This section asks which biaxial strain in the (0001) plane gives Ga4Br7 (R-3m) a minimum direct gap of 2.031 eV, within 0.010 eV. Each run is an LDA calculation in CP2K 2026.2. All calculations start from structures that had already been relaxed with r2SCAN. Runs are only possible at the following settings: -0.75, 0, +0.75 and +1.5 %.

A first calculation at +0.75 % yields 2.008 eV. The result lies below the target. To learn which way to go, we add a run at -0.75 %, which gives 2.081 eV. A straight line through the last two runs reaches the target at about +0.28 %. The nearest available setting is 0 %, which gives 2.056 eV. Between 0 % and +0.75 %, which sit next to each other among the available settings, the result crosses the target of 2.031 eV. Neither one falls within the tolerance, though, so the search stops without a match. +0.75 % comes closest with 2.008 eV, and a straight line between the two would hit the target near +0.39 %.